# Which biaxial strain in the (100) plane gives Sr2ZrSnO6 (I4/m) the wanted density

At what biaxial strain in the (100) plane does the density of Sr2ZrSnO6 (I4/m) reach 5.965 g/cm³, within 0.008 g/cm³? Calculations with PBEsol in VASP 6.6.1 answer the question. The calculations could be run only at -0.75, 0, +0.75 and +1.5 %.

The first run, at 0 %, gives 5.915 g/cm³. The value stands too low at this point. Because stretching a crystal usually lowers its density, the right move is clear. The search goes to -0.75 %. There it finds 5.968 g/cm³.

This meets the target closely enough, and the search ends. By interpolation, the value would hit 5.965 g/cm³ exactly at roughly -0.708 %.